For TaCo3Ru3W (P4mm), the biaxial strain in the (001) plane was sought at which the in-plane stress equals -6.941 GPa to within 0.600 GPa, using VASP 6.6.1 with r2SCAN. Only the settings -1.5, -0.75, +0.75 and +1.5 % can be used for the runs.

At +1.5 %, the first calculation yielded 5.600 GPa. It is known that more stretching needs more tensile stress. Because the current value is too high, -0.75 % was chosen next, and it yielded -3.199 GPa. A linear estimate from the last two results places the target near -1.71 %. The closest available setting is -1.5 %, which gave -6.776 GPa. The target of -6.941 GPa is thereby met within the tolerance, and the search was stopped.